## Finding the strain along [001] under uniaxial stress that gives GeSnO4 (I-4m2) a target maximum zone-centre phonon frequency without LO shift

I searched for the strain along [001] under uniaxial stress that gives GeSnO4 (I-4m2) a maximum zone-centre phonon frequency without LO shift of 757.52 cm⁻¹, accepting a deviation of 0.60 cm⁻¹. All runs used PBE with VASP. Runs are possible at -1.2, 0, +1.2 and +2.4 % and at no other settings.

At +2.4 %, the calculation gives 760.99 cm⁻¹.

With the first run at the end of the available range giving a value that is too high, all remaining settings lie on one side of it. Of these, 0 % is tried next and gives 753.40 cm⁻¹.

Linearly, the target would be reached at about +1.3 %. The nearest setting available is +1.2 %, and it yields 757.45 cm⁻¹.

The target is met at +1.2 %, where the calculation gives 757.45 cm⁻¹. In total, three runs were made.

For reference, the table below lists all runs described above, in the order in which they were made.

| strain (%) | max. phonon at Γ, no LO shift (cm⁻¹) |
|---|---|
| 2.4 | 760.99 |
| 0 | 753.40 |
| 1.2 | 757.45 |